Screening crystals that contain nickel by maximum atomic spin moment

10 crystals that contain nickel are candidates. Target maximum atomic spin moment: 0.5 μB, within 0.1 μB. Each is calculated in turn with PBE in VASP 6.6.1.

From earlier calculations, the candidates have the following volumes per atom.

| candidate | structure | volume per atom (Å³) |
|---|---|---|
| NiSnSb | Pbca | 20.74 |
| CaNi9Ag2 | P6_3/mmc | 13.30 |
| FeCoNi9Pt | P3m1 | 11.44 |
| NiRu3Si2Ge | Pnma | 12.89 |
| MnGaNi3Si | Pmma | 11.75 |
| MnNi6O8 | Fm-3m | 9.86 |
| InNi22B6 | F-43m | 9.95 |
| MgCdNi4O8 | I-4m2 | 10.75 |
| LiNiF4 | Cmmm | 10.66 |
| La2Ga5Ni5 | Amm2 | 16.95 |

Earlier results for crystals that contain nickel show that those with a larger volume per atom mostly have a smaller maximum atomic spin moment. This guides the choice.

The first candidate, FeCoNi9Pt, gives 2.9 μB. To bring the result down, La2Ga5Ni5 was tried, having a larger volume per atom of 16.95 Å³. It gives 0.0 μB. That is too low, so the next candidate has a smaller volume per atom: CaNi9Ag2, with 13.30 Å³. It gives 0.5 μB. It is within tolerance, so this is the crystal sought.